At which share of Te replaced by Se does the volume per atom of BeCu2GeTe4 (I-4) reach 25.48 Å³, within 0.30 Å³? HSE06 calculations in VASP answer this. The set of possible settings consists of 0, 25, 50, 75 and 100 % and nothing in between.

The first run, at 50 %, gives 23.00 Å³. The value is too low. A single run cannot show the direction, so a second run at 75 % follows and gives 21.67 Å³. Through the last two results, a straight line hits the target near 3 %. At 0 %, the nearest setting we can use, we get 25.64 Å³. This matches the target 25.48 Å³ within the tolerance, so no further run is needed. The search uses three runs.